**CdHgTeS (Pmm2): setting the mean nearest-neighbour distance with the biaxial strain in the (001) plane**

The question here is at which biaxial strain in the (001) plane the mean nearest-neighbour distance of CdHgTeS (Pmm2) reaches 2.6442 Å, within 0.0009 Å. We answer it with r2SCAN calculations in VASP. The available settings are limited to -1, 0, +1 and +2 %.

The first run, at +2 %, gives 2.6611 Å. Our current value is too high, and stretching a crystal usually moves its atoms apart. The search therefore moves to +1 %, which gives 2.6551 Å. Drawing a straight line through the last two results, we expect the target near -0.8 %. We take the closest available setting, -1 %, and get 2.6437 Å. That is within the tolerance, so the search ends here.